Picking a crystal with a given formation energy from crystals of space group Cc

We are looking for a crystal among 10 crystals of space group Cc with a formation energy of −1.4544 eV/atom, give or take 0.0600 eV/atom. Each candidate is calculated in turn with PBE in CP2K 2026.2. Here is the volume per atom of each candidate, taken from earlier calculations.

```
candidate  volume per atom (Å³)
Al2GaSb3                 30.297
GeO2                     16.763
Au2PbS3                  35.044
AlCuSeS                  20.492
Zn4SnS6                  22.572
Ga2PbO4                  15.963
AlGa2Sb3                 30.324
Ga2SeS2                  23.829
TiGeN2O                  15.911
TaSbO5                   12.324
```

Earlier results for crystals of space group Cc show that those with a larger volume per atom mostly have a higher formation energy. We use that to pick the next candidate.

The first candidate, Ga2PbO4, gives −1.6006 eV/atom.

To bring the value up, we choose a crystal with a larger volume per atom, namely GeO2 (16.763 Å³). The result is −1.4640 eV/atom.

This is close enough to the target of −1.4544 eV/atom, so the search ends with this crystal after two runs.